We seek, among 8 crystals of space group I4/mmm that contain nitrogen, one with a maximum zone-centre phonon frequency without LO shift of 951.5 cm⁻¹ (tolerance 10.0 cm⁻¹). Candidates are calculated one by one with PBEsol in Quantum ESPRESSO.

The mean atomic mass, already known for each candidate, is listed below.

| candidate | mean atomic mass (u) |
|---|---|
| Sr2ZnN2 | 53.7 |
| Ba2ZnN2 | 73.6 |
| Ti2N2O | 27.9 |
| Ca2ZnN2 | 34.7 |
| YSc2InN4 | 43.7 |
| Li2GeN2 | 22.9 |
| CaN2 | 22.7 |
| Sc3In2N5 | 43.5 |

Among crystals of space group I4/mmm that contain nitrogen, a higher mean atomic mass has mostly gone with a lower maximum zone-centre phonon frequency without LO shift in earlier results, and we use this to choose.

First, Ti2N2O: 771.9 cm⁻¹. Since the value falls short of the target, we choose a lower mean atomic mass: CaN2 (22.7 u), which gives 1559.2 cm⁻¹. From the last two results, a straight line places the target at about 26.7 u in mean atomic mass. We take Li2GeN2 (22.9 u) and obtain 952.5 cm⁻¹. The target of 951.5 cm⁻¹ is met by Li2GeN2 (952.5 cm⁻¹), after three runs.